Among 8 crystals that contain nitrogen, one with a basal-plane phonon-limited hole mobility at 300 K of 263 cm²/(V s), within 9 cm²/(V s), is sought. Each candidate gets a separate PBEsol calculation in Quantum ESPRESSO. Mobilities combine HSE06 bands (VASP) with GGA electron–phonon couplings (Quantum ESPRESSO).

The table lists the effective hole mass for each candidate, taken from earlier calculations.

| candidate | structure | hole mass (mₑ) |
|---|---|---|
| ScAlGaN3 | P3m1 | 0.68 |
| Zr2SN2 | P-3m1 | 0.41 |
| AgPN2 | I-42d | 1.30 |
| Al2GaN3 | P3m1 | 0.72 |
| GaB2PN2 | I-4m2 | 0.33 |
| B2PN | P-4m2 | 0.30 |
| AlBN2 | R3m | 0.85 |
| NaSbN2 | R-3m | 1.74 |

For crystals that contain nitrogen, earlier results show effective hole mass and basal-plane phonon-limited hole mobility at 300 K mostly moving in opposite directions. A larger effective hole mass therefore points to a lower basal-plane phonon-limited hole mobility at 300 K. The first candidate is AlBN2, with a basal-plane phonon-limited hole mobility at 300 K of 53 cm²/(V s). Since the result lies below the target, B2PN comes next, with a smaller effective hole mass of 0.30 mₑ. Its value is 263 cm²/(V s). This crystal fits the target, and no further candidates are needed.